Among 13 crystals that contain carbon, we search for one with a Young's modulus of 271.5 GPa within 10.0 GPa, calculating each candidate separately with PET-OMAD-S in UPET.

From earlier calculations we already have the formation energy for every candidate:

```
candidate,structure,formation energy (eV/atom)
TaVCN,P31m,-0.80
Ta5VC6,P-3m1,-0.65
Hf2TaC2N,P-3m1,-1.29
Hf2BC,R-3m,-0.70
Si6SnC3,Cm,0.40
LiCuB2C2,Imm2,-0.08
ScB2C2,P4/mbm,-0.42
Ta4MoC5,C2/m,-0.53
Nb3VSiC3,P3m1,-0.61
ZrTa2C3,Immm,-0.82
Hf3AlC,Cmcm,-0.64
TiAlC2,R-3m,-0.16
Si15C,Amm2,0.08
```

Earlier results for crystals that contain carbon show that those with a higher formation energy mostly have a lower Young's modulus. This guides the choice of the next candidate.

For Ta4MoC5, the first candidate, the result is 401.9 GPa.

Too high, then. Next is Si15C, whose formation energy of 0.08 eV/atom is higher, and it yields 138.6 GPa.

The last two results, joined by a straight line, point to a formation energy of about -0.23 eV/atom. Nearest among those left is TiAlC2 (-0.16 eV/atom), which yields 277.5 GPa.

That result matches the target of 271.5 GPa, and the search stops after three runs.